# Matching a wanted minimum direct gap within crystals of three elements

The goal is a minimum direct gap of 4.0 eV, within 0.1 eV, found among 12 crystals of three elements. The minimum direct gap of each candidate is calculated in turn with OFR2 in VASP. The geometries used here had been relaxed with HSE06 first.

The mean atomic mass of each candidate is known in advance and listed here.

| candidate | mean atomic mass (u) |
|---|---|
| Bi2SeO2 (I4/mmm) | 105.8 |
| Ta2ZnO6 (P4_2/mnm) | 58.1 |
| CsIBr2 (R-3m) | 104.9 |
| MgZnSe2 (I-42d) | 61.9 |
| YTaO4 (C2/c) | 55.6 |
| SrSnO3 (Pnma) | 50.9 |
| NbAlO4 (C2/m) | 30.6 |
| Bi2SO2 (Pnnm) | 96.4 |
| GaCuS2 (I-42d) | 49.3 |
| KTlO (C2/m) | 86.5 |
| Ca2Ge3O8 (C2/m) | 32.8 |
| LuVO4 (I4_1/amd) | 48.3 |

For crystals of three elements, the mean atomic mass and the minimum direct gap have mostly moved in opposite directions in earlier results. So we pick candidates with that in mind.

First up is MgZnSe2, with a minimum direct gap of 2.1 eV. The last result sits below the target. Next comes NbAlO4, with its lower mean atomic mass of 30.6 u, and it gives 4.0 eV. That fits the target of 4.0 eV. The crystal is found after two runs.